This search covers 14 crystals that contain lithium. The target is a minimum direct gap of 2.802 eV, within 0.200 eV. optB88-vdW calculations in SIESTA are run for one candidate at a time. The table below gives the formation energy of each candidate, taken from earlier calculations.

| candidate | formation energy (eV/atom) |
|---|---|
| NaLiTaNbO6 (C2) | -2.85 |
| LiAlO2 (R3m) | -3.00 |
| LiBiO3 (R-3) | -1.30 |
| LiH2N (P4_2/ncm) | -0.64 |
| LiScO2 (P4_12_12) | -3.20 |
| LiScH2F2 (R3m) | -2.14 |
| LiLuH2F2 (R3m) | -2.15 |
| LiYH2F2 (R3m) | -2.20 |
| LiLaH2F2 (R3m) | -2.25 |
| LiScO2 (P6_3/mmc) | -3.20 |
| LiLu4InS8 (F-43m) | -1.98 |
| LiTaNbAgO6 (C2) | -2.54 |
| LiLu4GaS8 (F-43m) | -1.97 |
| LiInH2F2 (R3m) | -1.37 |

Within crystals that contain lithium, the formation energies and minimum direct gaps from earlier results mostly move in opposite directions. A higher formation energy thus points to a smaller minimum direct gap. This guides which candidate is tried next.

Candidate one is LiBiO3. Its calculated minimum direct gap is 0.840 eV. Too low, so we move to a lower formation energy. The candidate is LiLaH2F2, at -2.25 eV/atom. The calculation yields 2.736 eV. The tolerance is met by this crystal. The search took two runs in total.